The question is at which pressure the lattice parameter a of GeSn2C (Pm) reaches 5.87 Å, within 0.03 Å. Calculations with MACE-MPA-0 in MACE answer it. Runs are available only at 0, 3, 6 and 12 GPa.

The search starts at 0 GPa. The result is 6.44 Å. The last result was too high. The next setting was chosen on the side indicated by a known effect. That effect is that pressure usually shortens the lattice parameters. With 3 GPa, the value is 6.22 Å. A straight line through the last two runs reaches the target at about 7.8 GPa. The nearest available setting is 6 GPa. It gives 6.05 Å. A linear estimate from the last two runs puts the target near 9.2 GPa. The closest setting is 12 GPa, which gives 5.85 Å. This is within the tolerance of the target, so the search stops.